## Search over share of S replaced by Se for a chosen volume per atom in Ta2S5 (C2/m)

Runs with vdW-DF-cx in SIESTA are used to find the share of S replaced by Se at which Ta2S5 (C2/m) has a volume per atom of 20.51 Å³, to within 0.40 Å³. Calculations are available only at the following settings: 0, 20, 60, 80 and 100 %.

At 20 %, the first run yields 19.80 Å³.

Too low so far. To find out which way to move, a second run is made at 60 %, and it yields 21.82 Å³. The target of 20.51 Å³ is bracketed by the neighbouring settings 20 % and 60 %, but neither result lies within the tolerance. The closest is 20 %, which gives 19.80 Å³. A linear interpolation between the two results suggests that the target would be reached at around 34 %. No setting is therefore selected.